The thickness of a film with (110) faces at which the minimum direct gap of ZnSe (zinc blende) comes to 1.906 eV, within 0.010 eV, is sought. Calculations were performed with LDA in VASP. No settings other than 5.9, 7.9, 9.8 and 11.8 Å were considered in the calculations.

At 9.8 Å, the first run yields 1.759 eV. As the value is too low and a single run gives no direction, a further run at 5.9 Å is required. It gives 1.903 eV. This value lies within the tolerance, so the search was concluded after two runs.